The task is to find a share of S replaced by Se for CdS (zinc blende). At that share of S replaced by Se, the heat capacity at 300 K should be 23.2 J/(K·mol of atoms), within 0.1 J/(K·mol of atoms). Calculations with PET-OMAD-S in UPET answer this. The settings at which a calculation may be performed are restricted to 0, 25, 50, 75 and 100 %.

A first calculation at 25 % gives 23.5 J/(K·mol of atoms).

The value is above the target. The direction is not yet known. A second run at 0 % gives 23.2 J/(K·mol of atoms). The target is met within the tolerance. That ends the search after two runs.